Choice of share of N replaced by C for a set lattice parameter c of Al4B4AsN7 (Pm)

Which share of N replaced by C gives Al4B4AsN7 (Pm) a lattice parameter c of 10.0211 Å? The tolerance is 0.0030 Å. Runs with rVV10 in the unnamed code settle this. Runs are available only at the following settings: 0, 3.57, 7.14 and 14.29 %.

The first run, at 3.57 %, gives 9.9857 Å.
This is too low. One run does not show which way to go. A second run at 0 % gives 9.9686 Å.
The last two runs define a straight line. It meets the target at about 11.0 %. At 14.29 %, the nearest setting, the value is 10.0205 Å.
The tolerance is met. The search is complete after three runs.